Which biaxial strain in the (010) plane gives LaNbO4 (C2/c) a mean nearest-neighbour distance of 1.972 Å, to a tolerance of 0.001 Å? Runs with PBEsol in Quantum ESPRESSO settle the question. Calculations are available at the following settings only: -1, -0.5, 0, +0.5 and +1 %.

A first run at -1 % gives 1.969 Å. It is known that stretching a crystal usually moves its atoms apart. With the current value too low, the appropriate next setting is therefore -0.5 %, giving 1.972 Å. The result meets the target within the tolerance, and the search stops here, after two runs.